Which of 13 crystals that contain calcium has a formation energy of -1.9356 eV/atom within 0.1000 eV/atom? Candidates are calculated one after the other with MACE-MPA-0 in MACE.

Values of volume per atom for each candidate, from earlier calculations, are listed below.

| candidate | volume per atom (Å³) |
|---|---|
| SrCaHfTiO6 (F-43m) | 12.97 |
| CaY2Se4 (spinel) | 31.39 |
| CaTi2SnO6 (P4/mmm) | 11.99 |
| CaSn2PbO6 (R3m) | 14.06 |
| CaPd2P2 (I4/mmm) | 17.03 |
| SrCaGe2O6 (Pmma) | 11.16 |
| CaTiO3 (R3m) | 11.97 |
| Ca3MgCdO5 (Imm2) | 13.13 |
| Ca2LaTaN4 (I-4m2) | 14.48 |
| BaCaTa2O6 (I-42m) | 13.42 |
| Ca3TaAs2C (P-6m2) | 22.75 |
| CaIrSi3 (I4mm) | 17.54 |
| Ca8Bi3PO2 (Amm2) | 26.26 |

Among crystals that contain calcium, a larger volume per atom has mostly been found together with a higher formation energy in earlier results. This trend is used to select candidates.

1. For CaPd2P2, the first candidate, the calculated formation energy is -0.8497 eV/atom.
2. Since the value is above the target, SrCaGe2O6 is chosen next for its smaller volume per atom of 11.16 Å³. It yields -2.3385 eV/atom.
3. Fitting a straight line to the last two points, the target corresponds to a volume per atom near 12.75 Å³. SrCaHfTiO6, at 12.97 Å³, is the nearest candidate left and yields -3.3585 eV/atom.
4. With SrCaHfTiO6 the deviation increased, against the expected trend. The volume per atom alone does not account for the result, so further runs follow. Since the value is below the target, Ca2LaTaN4 is chosen next for its larger volume per atom of 14.48 Å³. It yields -1.1664 eV/atom.
5. A straight line through the last two results puts the target at a volume per atom of about 13.95 Å³. Of the remaining candidates, CaSn2PbO6 comes nearest (14.06 Å³), and it gives -1.8953 eV/atom.

This crystal is the one sought, and the search ends.